## Screening of crystals that contain strontium by transverse speed of sound

To identify which of 11 crystals that contain strontium had a transverse speed of sound of 2.40 km/s within 0.09 km/s, the candidates were calculated individually with PET-OMat-S in UPET.

Values of the mean atomic mass, already known for every candidate, are given in the table below.

```
candidate           structure  mean atomic mass (u)
SrZnO2                 P4/mmm                    46
SrZrN2                   R-3m                    52
SrNbO3       cubic perovskite                    46
Sr2Au3PdGe4              Ibam                   116
SrCa2AsBr3             P4/mmm                    69
Sr2HfCrO6              P4/mmm                    50
SrHfSb2                  R-3m                   127
RbSr3AsSe2             P4/mmm                    83
SrLiGaP2                I-4m2                    45
BaSrSn           half-Heusler                   115
SrLaPd4Ge4             P4/mmm                    94
```

For crystals that contain strontium, previous results indicated that the mean atomic mass and the transverse speed of sound mostly moved in opposite directions, those with a higher mean atomic mass having a lower transverse speed of sound. This informed the selection.

SrLiGaP2 was calculated first, and its transverse speed of sound was found to be 2.65 km/s.

As the value exceeded the target, the next candidate was SrZrN2, whose mean atomic mass was higher at 52 u. The result was 4.20 km/s.

The result for SrZrN2 moved away from the target, contrary to the rule of thumb, which showed that the mean atomic mass was not the only factor. To lower the result, a candidate with a higher mean atomic mass was selected, namely BaSrSn (115 u). It gave 1.67 km/s.

A straight line through the last two results put the target at a mean atomic mass of about 97 u. Of the candidates left, SrLaPd4Ge4 came nearest, at 94 u, and it gave 1.97 km/s.

By a linear estimate from the two latest results, the target corresponds to a mean atomic mass of about 64 u. The closest remaining candidate, SrCa2AsBr3 at 69 u, yielded 2.44 km/s.

The value agreed with the target of 2.40 km/s, so this crystal was taken as the one sought.